Which of 12 crystals of three elements has a density of 10.15 g/cm³, within 0.30 g/cm³? We calculate the density with PBEsol in the unnamed code, one candidate at a time.

For every candidate the mean atomic mass is already known. The table gives it.

```
candidate          mean atomic mass (u)
CsErSe4 (P4/nbm)                    103
Hf2SiC (Pmc2_1)                      99
TlHgTe (Pnma)                       178
HfSiO4 (C2)                          45
SiGe2Pb (Ima2)                       95
HfTaN2 (P-3m1)                       97
ScVCd (I4mm)                         69
ScSbS2 (C2/c)                        58
ZrVMo2 (P2/m)                        84
B6PN5 (P31m)                         14
Ti2SiN (P6_3/mmc)                    34
ReWO6 (Pmma)                         58
```

Among crystals of three elements, a higher mean atomic mass mostly goes with a higher density, as earlier results show. The search uses this relation to choose its candidates.

We begin with HfSiO4, which gives 3.75 g/cm³. The value lies below the target. We therefore choose CsErSe4, with a higher mean atomic mass of 103 u, and obtain 6.05 g/cm³. Since the result falls short of the target, the next candidate has a higher mean atomic mass. We take TlHgTe (178 u) and find 10.19 g/cm³. The result meets the target of 10.15 g/cm³, so this crystal is the one sought.